The aim is to find the biaxial strain in the (001) plane at which Y2Sc3N5 (C2/m) attains a density of 5.21 g/cm³, to within 0.01 g/cm³. Calculations with PBEsol in VASP provide the answer. Runs are available at -1.5, -0.75, 0, +0.75 and +1.5 % and at no other settings.

A first run at +0.75 % returns 5.04 g/cm³. The value so far is too low. Since stretching a crystal usually lowers its density, the search moves to -0.75 %, which gives 5.15 g/cm³. Drawing a straight line through the two latest results puts the target near -1.57 %. At -1.5 %, the closest setting on offer, the result is 5.21 g/cm³. This meets the target of 5.21 g/cm³ within the tolerance, so no further runs are needed.